The minimum direct gap of AlGa2B3N6 (R3) depends on the pressure. Runs with r2SCAN+rVV10 in VASP 6.6.1 are used to find where it comes to 1.7 eV, within 0.1 eV. The geometries are those obtained by relaxing each crystal with rev-vdW-DF2. Runs can only be done at 0, 1.5, 3 and 6 GPa. Nothing in between is available.

The search begins at 1.5 GPa, with a result of 2.3 eV. The first value lies above the target. Which way to move is not yet known, so a second run follows at 0 GPa, with 2.7 eV. Joining the last two results by a straight line gives about 3.7 GPa for the target. At 3 GPa, the nearest setting, the result is 2.1 eV. From a linear estimate through the last two points, the target lies near 5.0 GPa. The closest available setting, 6 GPa, yields 1.7 eV. This meets the tolerance, which ends the search after four runs.